### Longitudinal speed of sound among crystals of space group Pc that contain nitrogen

This entry searches 8 crystals of space group Pc that contain nitrogen for a longitudinal speed of sound of 8.7 km/s, allowing a deviation of 0.1 km/s. Each candidate is calculated separately with MACE-MPA-0 in MACE.

Known in advance for all candidates is the mean atomic mass, as listed here:

\begin{tabular}{lr}
\hline
candidate & mean atomic mass (u) \\
\hline
Zn2SiSnN4 & 41.70 \\
Zn2SiGeN4 & 35.94 \\
Mg2SiGeN4 & 25.67 \\
Mg2SiSnN4 & 31.43 \\
Cd2SiSnN4 & 53.46 \\
GaInAsN & 68.37 \\
TaNbN2 & 75.47 \\
Li2GeSnN2O2 & 33.15 \\
\hline
\end{tabular}

Among crystals of space group Pc that contain nitrogen, a higher mean atomic mass has generally gone together with a lower longitudinal speed of sound in earlier results, and the search makes use of this.

The search begins with Mg2SiSnN4. Its longitudinal speed of sound is calculated to be 7.5 km/s. Being too low, this result points to a crystal with a lower mean atomic mass. The choice falls on Mg2SiGeN4 (25.67 u), which yields 8.7 km/s. This crystal therefore meets the requirement, and the search ends.